Matching a set in-plane Young's modulus: survey of sheets that contain aluminium

We require a crystal, from 16 sheets that contain aluminium, whose in-plane Young's modulus is 28 N/m (tolerance 5 N/m). Each candidate is calculated in turn with VASP at the r2SCAN level. Previous calculations provide the mean nearest-neighbour distance for each candidate, as follows.

```
candidate      mean nearest-neighbour distance (Å)
Al2GaIn3Se3S3                                 2.48
Al2Ga2TeSeS2                                  2.41
Al6Te3Se2S                                    2.51
AlS                                           2.31
AlInSeS                                       2.49
AlBSb2                                        2.26
AlN                                           1.79
Al2TeS                                        2.49
Al3GaTeSeS2                                   2.41
AlB2N3                                        1.51
AlGa2In3Se3S3                                 2.48
AlBN2                                         1.53
AlTe                                          2.62
Al6Te3SeS2                                    2.45
AlGa3TeSeS2                                   2.42
Al4TeSeS2                                     2.38
```

Past results for sheets that contain aluminium suggest that a larger mean nearest-neighbour distance mostly means a lower in-plane Young's modulus, and this is used to guide the search.

AlB2N3 was calculated first and gives 196 N/m. Being too high, this points towards a larger mean nearest-neighbour distance. The candidate AlTe, with a mean nearest-neighbour distance of 2.62 Å, gives 25 N/m. That matches the target of 28 N/m, so this is the crystal being looked for.